I look for a density of 7.484 g/cm³, within 0.200 g/cm³, among 9 crystals of space group Fm-3m. The calculations are done with LDA in VASP, one crystal at a time.

What I have to start with is the mean atomic mass of each candidate, listed below.

| candidate | mean atomic mass (u) |
|---|---|
| GaSb3 | 108.75 |
| CaZn3 | 59.05 |
| AgPt3 | 173.28 |
| K3Na | 35.07 |
| Rb3Cd | 92.20 |
| BaSr3 | 100.05 |
| GaP3 | 40.66 |
| GaAs3 | 73.62 |
| K2TaCl6 | 52.43 |

Earlier results for crystals of space group Fm-3m show that those with a higher mean atomic mass mostly have a higher density. I use this to guide my choice.

For BaSr3, the first candidate, I find 3.345 g/cm³. The result is too low. The next candidate should have a higher mean atomic mass, so I take GaSb3, with 108.75 u, and obtain 7.591 g/cm³. That meets the target 7.484 g/cm³ within the tolerance, so the search ends with this crystal.